The question is which of 13 crystals of three elements has an elastic constant C13 of 49.32 GPa, within 3.00 GPa. The elastic constant C13 is calculated for one candidate at a time with rigid-ion Morse in LAMMPS 22 Jul 2025. Here is the mean nearest-neighbour distance for each candidate, taken from earlier calculations:

```
candidate  structure  mean nearest-neighbour distance (Å)
ZrGe2O6        P-31m                                 1.90
SrCaO2         P-6m2                                 2.47
Sr2TiO4       I4/mmm                                 2.12
ZrNiO3           R-3                                 2.07
Li8GeO6          R-3                                 1.95
MgZn4O5          R3m                                 1.96
CaZnO2         P-6m2                                 2.21
Mg3ZnO4         P3m1                                 1.98
CaZn2O3        I-4m2                                 2.03
TiSiO4         P-3m1                                 1.68
MgZn4O5          I-4                                 1.97
LiScO2      P4_12_12                                 2.00
MgZnO2         P-4m2                                 1.97
```

To choose the next candidate, it helps that for crystals of three elements a larger mean nearest-neighbour distance has mostly gone with a lower elastic constant C13 in earlier results.

1. Starting with Sr2TiO4, the calculated elastic constant C13 is 84.62 GPa.
2. Too high, so the next choice is CaZnO2, whose mean nearest-neighbour distance is larger at 2.21 Å. The result is 50.82 GPa.

This crystal matches the target within tolerance, which ends the search.